## Determination of the share of N replaced by P at which BN (wurtzite) attains a target lattice parameter a

For BN (wurtzite), the share of N replaced by P giving a lattice parameter a of 2.938 Å, with a tolerance of 0.030 Å, was searched for. The calculations were carried out at the SevenNet-l3i5 level using SevenNet. No runs can be carried out except at 0, 50, 75 and 100 %.

Initially, 100 % was used, and 3.197 Å was obtained. A value above the target was obtained in the first run, which used a setting at one end of the range. The search is therefore continued on the one remaining side, with 50 %. The result is 2.926 Å. The tolerance is met, and the search is concluded with two runs in total.